# Which value of the share of Ti replaced by Zr gives TiNiGe (half-Heusler) the required lattice parameter a

Here is a search problem. For TiNiGe (half-Heusler), at which share of Ti replaced by Zr does the lattice parameter a come to 5.8401 Å within 0.0100 Å? The runs use MACE-MPA-0+D3(BJ) in MACE 0.3.16. Keep in mind that results can be obtained for 0, 25, 50, 75 and 100 % only, so those are the settings we can check.

The first run, at 50 %, gives 5.7153 Å. Too low so far. To see which way the value moves, we make a second run at 25 %, which gives 5.6560 Å. The last step went the wrong way, so we try 75 %, on the other side. This gives 5.7767 Å.

Since the last change went the right way but not far enough, the next setting is 100 %. It gives 5.8405 Å. The result falls within the tolerance, so the search is finished after four runs. For the record, interpolation between the runs puts exactly 5.8401 Å at roughly 99.8 %.